The question is at which biaxial strain in the (0001) plane the mean nearest-neighbour distance of Ga3SbP2 (P3m1) reaches 2.388 Å, within 0.001 Å. We answer it with PET-OMAD-S calculations in UPET 0.3.1. Keep in mind that the calculations are available at -3, -2, -1 and 0 % and at no other settings.

Starting at 0 %, we obtain 2.394 Å. The current value is too high, and stretching a crystal usually moves its atoms apart. This points to -2 % as the next setting. The run gives 2.383 Å. Drawing a straight line through the last two results, the target falls at about -1.1 %. The nearest setting we can use is -1 %. It gives 2.388 Å. That meets the target within the tolerance, which ends the search after three runs.